For ZrSiS (P4/nmm), the biaxial strain in the (001) plane required to bring the mean nearest-neighbour distance to 2.62 Å, within 0.01 Å, was established by a series of PBEsol calculations with CP2K 2026.2. No runs are possible at settings other than -2.4, -1.2, 0, +1.2 and +2.4 %.

The search was started at 0 %, where 2.59 Å was found. The value obtained so far was too low. Since stretching a crystal usually moves its atoms apart, the search moved to +2.4 %, which gave 2.64 Å.

From a straight line through the two most recent points, the target is expected at about +1.4 %. The run at +1.2 %, the nearest available setting, yielded 2.62 Å. The target of 2.62 Å is thus met within the tolerance, and the search was concluded after three runs.